At what strain along [001] under uniaxial stress does the uniaxial stress of Al3As2PO12 (C2) reach 1.093 GPa, within 0.100 GPa? Calculations with PBE in VASP answer this. No setting other than -1.6, -0.8, +0.8 and +1.6 % is open for a run.

At -0.8 %, the first result is -0.562 GPa.

The value so far is too low. It is known that more stretching needs more tensile stress. The next setting is therefore +1.6 %. It gives 1.109 GPa.

The search ends here, after two runs. The result is within the tolerance.

By interpolation, exactly 1.093 GPa corresponds to about +1.577 %.